Which of the crystals that contain silicon has the wanted mean nearest-neighbour distance

Among 13 crystals that contain silicon, I looked for one with a mean nearest-neighbour distance of 1.8726 Å to within 0.0300 Å, running SevenNet-l3i5 in SevenNet on one candidate after the other.

Every candidate has a known mean atomic mass, shown in the following table.

| candidate | structure | mean atomic mass (u) |
|---|---|---|
| Ta3WSi2 | C2 | 130 |
| SiC | P4_2/mnm | 20 |
| NiRuSiSn | Pmn2_1 | 77 |
| Si14GeSn | P-4m2 | 37 |
| TiTaSiC | R3m | 67 |
| MgCo6Si6 | P6/mmm | 42 |
| SiGeSnN4 | I2_12_12_1 | 39 |
| Ca2TiSiO6 | P4/mmm | 25 |
| TiCo2IrSi4 | Pm | 59 |
| LaZn3Si2 | P6/mmm | 65 |
| CoNi2IrSi8 | P2/m | 49 |
| VSiGe | Fdd2 | 51 |
| MgZnSi2P3N | P1 | 32 |

The choice follows a trend seen in earlier results for crystals that contain silicon: those with a higher mean atomic mass mostly have a larger mean nearest-neighbour distance as well. Starting with TiTaSiC, the calculated mean nearest-neighbour distance is 2.2828 Å. To bring the value down, the next candidate has a lower mean atomic mass: Ca2TiSiO6 (25 u). The result is 1.9803 Å. The result is above the target, so I moved to a crystal with a lower mean atomic mass, namely SiC at 20 u. It gives 1.8738 Å. This is close enough to 1.8726 Å, and the search ends here after three runs.